# Share of Ge replaced by C at which GeSn (zinc blende) attains the wanted volume per atom

For GeSn (zinc blende), the share of Ge replaced by C giving a volume per atom of 25.1 Å³ within 0.6 Å³ is located with r2SCAN calculations in the unnamed plane-wave code. Results can be obtained at 0, 25, 50, 75 and 100 % and at no intermediate or additional settings.

The calculation at 100 % yields 16.1 Å³.
The opening run at the outermost setting gave too low a value. The search was accordingly continued on the only side left, with 75 %, for which 18.9 Å³ was obtained.
A linear estimate from the last two runs puts the target near 20 %. At 25 %, the closest setting available, 25.2 Å³ is obtained.
This is within the tolerance, and the search ends.